Using VASP 6.6.1 with PBE, we vary the biaxial strain in the (010) plane for TaNb5C2N4 (C2/m) until its density comes to 9.238 g/cm³, within 0.020 g/cm³. Runs are possible only at -1.6, -0.8, 0, +0.8 and +1.6 %, so the answer is limited to these settings.

We start at 0 % and obtain 9.143 g/cm³.

So far the result is too low. It is known that stretching a crystal usually lowers its density. This points to −0.8 % as the next setting, which yields 9.235 g/cm³.

This is within the tolerance, so the search stops here.